# A search among crystals of two elements for a given band gap

The goal was to identify which of 12 crystals of two elements has a band gap of 1.019 eV to within 0.200 eV. For this purpose, the band gap was calculated with PBE+D3(BJ) in GPAW, one candidate after another. All calculations were performed on structures that had previously been relaxed with PBEsol.

The table below gives the known mean atomic mass for every candidate.

```json
[
  {"candidate": "Ba2Si", "structure": "Pnma", "mean atomic mass (u)": 100.9},
  {"candidate": "ZnO", "structure": "wurtzite", "mean atomic mass (u)": 40.7},
  {"candidate": "Au5Sb", "structure": "R32", "mean atomic mass (u)": 184.4},
  {"candidate": "LiI", "structure": "NiAs type", "mean atomic mass (u)": 66.9},
  {"candidate": "SiO2", "structure": "C222_1", "mean atomic mass (u)": 20.0},
  {"candidate": "PbP6", "structure": "C2/m", "mean atomic mass (u)": 56.1},
  {"candidate": "BiP6", "structure": "C2/m", "mean atomic mass (u)": 56.4},
  {"candidate": "MgAg2", "structure": "Cmcm", "mean atomic mass (u)": 80.0},
  {"candidate": "In2O3", "structure": "Pbcn", "mean atomic mass (u)": 55.5},
  {"candidate": "Mg3P2", "structure": "Pn-3m", "mean atomic mass (u)": 27.0},
  {"candidate": "MgSe", "structure": "wurtzite", "mean atomic mass (u)": 51.6},
  {"candidate": "SiO2", "structure": "P3_121", "mean atomic mass (u)": 20.0}
]
```

Earlier results for crystals of two elements show that those with a higher mean atomic mass mostly have a smaller band gap, and this trend guided the choice among the candidates. The initial calculation, for BiP6, gives 0.000 eV. The value falls short of the target, and we therefore selected ZnO, whose mean atomic mass of 40.7 u is lower. Its calculation gives 0.791 eV. A straight line through the last two results puts the target at a mean atomic mass of about 36.2 u. Of those left, Mg3P2 comes nearest (27.0 u), and it gives 1.088 eV. This crystal is therefore the one sought, and the search ended after three runs.